### Screening crystals that contain gallium for a specified volume per atom

Among 12 crystals that contain gallium, a crystal is sought with a volume per atom of 10.623 Å³, within a tolerance of 0.500 Å³. The volume per atom of each candidate is calculated in turn with MACE-MPA-0, using MACE 0.3.16.

The mean atomic mass of each candidate, already known, is listed in the following table.

| candidate | structure | mean atomic mass (u) |
|---|---|---|
| GaPb3 | P6_3/mmc | 172.83 |
| AlGa2N3 | C2/c | 34.74 |
| Al2GaP3 | Cmc2_1 | 36.10 |
| AlGaIn2AsN3 | P3m1 | 55.41 |
| Ga3In2P5 | R3m | 59.37 |
| AlGaIn2As2N2 | Pm | 63.03 |
| Ga4SiGeS2 | I-4 | 55.47 |
| ScGaO3 | R3c | 32.54 |
| AlGaAsP | P3m1 | 50.65 |
| BaAl2Ga2 | Imm2 | 66.15 |
| Al3GaAsP3 | Pmm2 | 39.81 |
| Y2ScGaN4 | R-3m | 43.56 |

In earlier results for crystals that contain gallium, the mean atomic mass and the volume per atom mostly rise together, those with a higher mean atomic mass having a larger volume per atom. This serves as a guide to the choice.

The first calculation, for Al3GaAsP3, gives a volume per atom of 21.359 Å³. Being too high, this value points to a crystal with a lower mean atomic mass. ScGaO3, with 32.54 u, is calculated next and gives 10.955 Å³. The result matches the target of 10.623 Å³, so this crystal is the one sought.